## GaSb (zinc blende): volume per atom against biaxial strain in the (001) plane

This run series determines the biaxial strain in the (001) plane at which the volume per atom of GaSb (zinc blende) reaches 30.03 Å³, within 0.06 Å³. Each run is a PBE calculation in ABINIT 10.8.3. The available settings are limited to -3.6, -2.4, -1.2 and 0 %.

A first calculation is made at −1.2 %. It returns 29.59 Å³.

The current value is too low. It is known that stretching a crystal usually gives it more volume. The search therefore moves to 0 %, which gives 30.01 Å³. This meets the tolerance. The workflow ends the search.